**Finding a crystal with a wanted minimum direct gap among crystals of space group Pm that contain phosphorus**

The question here is which of 8 crystals of space group Pm that contain phosphorus has a minimum direct gap of 1.2 eV, within 0.1 eV. The minimum direct gap is calculated one candidate at a time with LDA in CP2K. Before the search starts, the mean atomic mass of each candidate is known. The values are given below.

| candidate | mean atomic mass (u) |
|---|---|
| Al8As3P5 | 37 |
| AlInAsP | 62 |
| B2AsP | 32 |
| YAlGa2P4 | 47 |
| Al2Ga2SbP3 | 51 |
| Al3GaSb2AsP | 63 |
| AlGa5P6 | 47 |
| AlGa4In3P8 | 56 |

Earlier results for crystals of space group Pm that contain phosphorus show that those with a higher mean atomic mass mostly have a lower value of the minimum direct gap. This was used to guide the choice of candidates. The first candidate is Al3GaSb2AsP, and its minimum direct gap comes out as 0.8 eV. Since the result is below the target, a crystal with a lower mean atomic mass is chosen next. This is Al2Ga2SbP3, whose mean atomic mass is 51 u, and it gives 0.6 eV. With Al2Ga2SbP3, the value moved away from the target instead of closer, which shows that the mean atomic mass does not decide everything. The search therefore continues. Since the result is below the target, a crystal with a lower mean atomic mass is chosen next. This is B2AsP, whose mean atomic mass is 32 u, and it gives 1.3 eV. Since this lies within the tolerance, this crystal is the one being searched for.